Calculations with G0W0@PBE in ABINIT 10.8.3 are used to find the biaxial strain in the (0001) plane at which the minimum direct gap of BaTiO3 (R3m) comes to 4.50 eV, allowing a deviation of 0.04 eV. All structures used here were first relaxed with PBE. The available settings are restricted to -3, -1.5, 0, +1.5 and +3 %, and no intermediate values can be computed.

The search begins at 0 %, where the value obtained is 4.74 eV. As the result is too high and its dependence on the setting is not yet known, a second run is carried out at +3 %. The value obtained is 5.05 eV.

On a linear estimate from the preceding two runs, the target should be met near -2.3 %. The next run is at -3 %, the nearest setting available, and gives 4.22 eV. Drawing a straight line through the two most recent results, one expects the target at roughly -1.0 %. At -1.5 %, the nearest setting to this, the value is 4.52 eV. This result agrees with the target of 4.50 eV within the tolerance, and the search ends after four runs.